We want the share of As replaced by P at which InAs (zinc blende) has a Poisson's ratio of 0.3137, to within 0.0007. The runs below use PET-MAD-S 1.6 in UPET 0.3.1. Only the settings 0, 25, 50, 75 and 100 % can be used here, so any value in between has to be judged from these runs.

Run 1 is at 50 % and yields 0.3073. This falls short of the target, but the direction of change is not yet known. A run at 25 % gives 0.3091. The last change helped but fell short. Pushing on to 0 % yields 0.3136. This is acceptably close to the target of 0.3137, so the search is complete.

The runs described above are listed here in the order in which they were carried out.

| share replaced (%) | Poisson's ratio |
|---|---|
| 50 | 0.3073 |
| 25 | 0.3091 |
| 0 | 0.3136 |